Which of 9 crystals that contain niobium has a Debye temperature of 441.18 K, within 7.00 K? We calculate the Debye temperature for one candidate at a time with SevenNet-0+D3(BJ) in SevenNet. The volume per atom of every candidate is already known from earlier calculations. The table below collects these values.

\begin{tabular}{lrr}
\hline
candidate & structure & volume per atom (Å³) \\
\hline
Nb4Cu2O11 & C2/m & 14.108 \\
TaNbN2 & Imm2 & 10.798 \\
Ta5NbO15 & P1 & 13.074 \\
NbAlPb2O6 & Pmm2 & 12.556 \\
Na2Nb4O11 & C2/m & 14.736 \\
YNbO4 & P2/c & 12.406 \\
SrHfTaNbO8 & Cm & 14.124 \\
NbTlO4 & P2/c & 12.932 \\
NbCuO3 & R-3c & 11.250 \\
\hline
\end{tabular}

Among crystals that contain niobium, earlier results indicate that the volume per atom and the Debye temperature tend to move in opposite directions. This is used to guide the choice.

Our first calculation, for NbTlO4, yields 310.68 K. The last result is too low, which points to a crystal with a smaller volume per atom. For NbCuO3, with 11.250 Å³, we get 438.75 K. That settles it: this is the crystal the search set out to find.